Among 11 crystals that contain silicon, we look for one whose band gap comes to 0.66 eV, allowing 0.10 eV either way. We calculate the band gap with r2SCAN in VASP, one crystal at a time. These calculations did not relax the structures themselves. The structures had already been relaxed with PBEsol.

The table below lists the mean atomic mass of each candidate, which is already known:

```
candidate	mean atomic mass (u)
ZrSi3O8 (P-4m2)	25
SiGe2 (P-3m1)	58
MgZn2Al2Si3N8 (Pm)	25
VW2Si6 (Immm)	65
CaTiSiO5 (C2/c)	25
TiNiSi (half-Heusler)	45
CoNi2PtSi2Ge2 (Pm)	72
Co2Si (P6_3/mmc)	49
NiPtSi (P-62m)	94
Zr2TiSiO8 (I-4)	32
SrMnSi (P4/nmm)	57
```

Earlier results for crystals that contain silicon show that those with a higher mean atomic mass mostly have a smaller band gap. We can use this to guide our choice among the candidates.

We begin the search with NiPtSi. The result is 0.00 eV. Too low, so next comes CoNi2PtSi2Ge2 with a lower mean atomic mass of 72 u, giving 0.00 eV. Since the value is too low, a crystal with a lower mean atomic mass is chosen next. This is VW2Si6, with 65 u, and it gives 0.00 eV. Too low. So the next pick has a lower mean atomic mass. SiGe2, with 58 u, gives 0.72 eV. This matches the target of 0.66 eV, so this crystal is the one we were looking for. The search took four runs.